**Which share of Sn replaced by Ge brings Sn2O3 (R-3) to the target band gap?**

This part looks for the share of Sn replaced by Ge that gives Sn2O3 (R-3) a band gap of 2.65 eV, within 0.02 eV. All runs use rev-vdW-DF2 in Quantum ESPRESSO 7.5. Calculations are only available at the following settings: 0, 25, 50, 75 and 100 %.

To begin with, we calculate at 50 % and get 2.71 eV. This is above the target, and one point is not enough to show which way to move. A second run at 75 % gives 2.96 eV. Since the last step made things worse, the next run is on the other side, at 25 %, and it gives 2.61 eV. No available setting meets the target. The neighbouring settings 25 % and 50 % bracket 2.65 eV, yet both miss the tolerance. Of the two, 25 % comes closest at 2.61 eV, and linear interpolation puts the target at about 35 %.